The question here is at which biaxial strain in the (001) plane the volume per atom of WMo (Cmmm) reaches 15.818 Å³, within 0.030 Å³. We answer it with LAK calculations in VASP. The set of settings that can be run is fixed to -3.6, -2.4, -1.2 and 0 %.

At 0 %, the first calculation comes out at 16.239 Å³. So far the value is too high, and stretching a crystal usually gives it more volume. That points to -2.4 % as the next setting, and it gives 15.812 Å³. Since the value is within the tolerance, the workflow stops at this point. Exactly 15.818 Å³ would correspond to about -2.37 %, going by interpolation between the runs.